The effective hole mass of crystals of three elements and the choice of a crystal

Which of 13 crystals of three elements reaches an effective hole mass of 1.665 mₑ, within 0.100 mₑ? Each candidate is calculated in turn with r2SCAN in VASP. The crystal structures had been relaxed beforehand with LDA. The following table gives, for each candidate, the band gap obtained in earlier calculations.

```
candidate,structure,band gap (eV)
WSb2O6,Aea2,1.3
GaInO3,P6_3/mmc,2.4
Li2SO,P6_3mc,0.3
ZrGeO4,Pmmn,1.9
ScTaO4,I-4m2,3.2
Si4GeC5,R3m,1.5
In4As3P,Pc,0.5
Sc2SeS2,I-4m2,0.7
LuTaO4,I-4m2,3.2
YTaO4,I-4m2,3.1
Si3GeO8,C2/m,5.0
GaIn2P3,Cc,1.6
GaIn2Sb3,Imm2,0.3
```

For crystals of three elements, earlier results show that a larger band gap mostly goes with a larger effective hole mass, and this guides the choice.

1. For GaIn2Sb3, the first candidate, the effective hole mass comes out as 0.053 mₑ.
2. This result is too low, so a crystal with a larger band gap is taken next: GaInO3, with a band gap of 2.4 eV. It gives 1.605 mₑ.

The result meets the target of 1.665 mₑ within the tolerance, so this is the crystal sought.